## Looking for a target surface energy among films with (100) faces that contain platinum

Using EAM in LAMMPS 22 Jul 2025, we calculate the surface energy of 12 films with (100) faces that contain platinum one by one until one comes within 0.060 J/m² of 2.470 J/m². We start from the mean nearest-neighbour distance of the candidates, which earlier calculations have already provided.

| candidate | crystal structure | film | mean nearest-neighbour distance (Å) |
|---|---|---|---|
| Co2NiPt3(100) | C2/m | 13.1 Å | 2.573 |
| PdPt4(100) | C2/m | 12.0 Å | 2.670 |
| Al4CuPt(100) | I422 | 12.2 Å | 2.597 |
| Pt3W(100) | I4/mmm | 9.8 Å | 2.741 |
| Pd2Pt3(100) | C2/m | 12.0 Å | 2.708 |
| Cu2Pt(100) | I4/mmm | 6.9 Å | 2.514 |
| FeCoPt(100) | Imm2 | 3.9 Å | 2.494 |
| Au5Pt(100) | C2/m | 21.2 Å | 2.820 |
| CoNiPt(100) | Imm2 | 4.0 Å | 2.510 |
| PdPt(100) | C2/m | 13.7 Å | 2.686 |
| Fe2PdPt(100) | I4/mmm | 3.8 Å | 2.548 |
| Fe3Ni2Pt(100) | C2/m | 11.5 Å | 2.492 |

For films with (100) faces that contain platinum, earlier results suggest that the mean nearest-neighbour distance and the surface energy tend to move in opposite directions: a larger mean nearest-neighbour distance mostly means a lower surface energy. That guides which candidate to try.

The first candidate is FeCoPt(100), and its surface energy comes out as 2.744 J/m².

That is too high. The next candidate, Fe2PdPt(100), has a larger mean nearest-neighbour distance (2.548 Å) and gives 2.191 J/m².

From the last two results, a straight line suggests a mean nearest-neighbour distance of about 2.521 Å. Among the remaining crystals, Cu2Pt(100) with 2.514 Å is closest. It gives 2.360 J/m².

The result is below the target, so we move to a smaller mean nearest-neighbour distance and try CoNiPt(100), at 2.510 Å. It gives 2.683 J/m².

After four runs, the search ends without a hit. The results and the search rule point to a mean nearest-neighbour distance between 2.510 Å and 2.514 Å for the crystal we are after, and no candidate left on the list sits there. Closest result: Cu2Pt(100), with 2.360 J/m².